At which biaxial strain in the (001) plane does the density of HfTi3N4 (C2/m) reach 7.41 g/cm³, within 0.02 g/cm³? Calculations with PBE in CP2K answer this. The calculations are limited to 0, +1.5, +3 and +4.5 %.

At 0 %, the starting value is 7.71 g/cm³.

With the value too high and given that stretching a crystal usually lowers its density, the search continues at +3 %: 7.40 g/cm³.

The target, 7.41 g/cm³, is met within tolerance, and the search ends.